There are 14 crystals that contain nitrogen. We need one with a density of states near the Fermi level of 0.11 states/eV per atom within 0.01 states/eV per atom. Each candidate is run separately with BLYP in Quantum ESPRESSO. The input structures had already been relaxed using r2SCAN.

Candidates and their known mean atomic mass:

```json
[
  {"candidate": "Ga4Sb2PN (R3m)", "mean atomic mass (u)": 71},
  {"candidate": "Ti2N (rutile)", "mean atomic mass (u)": 37},
  {"candidate": "TaNb4N5 (C2/m)", "mean atomic mass (u)": 62},
  {"candidate": "TiW3N2 (Imm2)", "mean atomic mass (u)": 105},
  {"candidate": "TaNbN (P31m)", "mean atomic mass (u)": 96},
  {"candidate": "HfTaN (P31m)", "mean atomic mass (u)": 124},
  {"candidate": "Pb2BrN (R-3m)", "mean atomic mass (u)": 127},
  {"candidate": "Ti2NbN3 (Immm)", "mean atomic mass (u)": 38},
  {"candidate": "Ta6CN2 (P312)", "mean atomic mass (u)": 125},
  {"candidate": "ZrHf4N5 (I4/mmm)", "mean atomic mass (u)": 88},
  {"candidate": "Pb2IN (R-3m)", "mean atomic mass (u)": 139},
  {"candidate": "Hf4NbN5 (I4/mmm)", "mean atomic mass (u)": 88},
  {"candidate": "In4Sb2PN (R3m)", "mean atomic mass (u)": 93},
  {"candidate": "TiMo3N2 (Imm2)", "mean atomic mass (u)": 61}
]
```

Guide for the choice: among crystals that contain nitrogen, a higher mean atomic mass has mostly come with a lower density of states near the Fermi level in earlier results.

First candidate: TaNb4N5. Its density of states near the Fermi level is 0.37 states/eV per atom. Too high, so we look for a higher mean atomic mass. Pb2BrN has 127 u. It gives 0.11 states/eV per atom. This is the crystal in question, and the search is done.